This page records a search for the biaxial strain in the (100) plane that gives GeSn3O8 (Immm) a volume per atom of 11.55 Å³, within 0.01 Å³. All runs were made with rigid-ion Morse in LAMMPS. The runs are restricted to 0, +0.5, +1 and +1.5 %.

The first run is made at +1 %, and 11.47 Å³ is obtained. Because stretching a crystal usually gives it more volume, a value that is too low indicates on which side the next setting should lie. The setting +1.5 % was taken and yielded 11.55 Å³. The target of 11.55 Å³ is reached within the tolerance. No further settings were tried.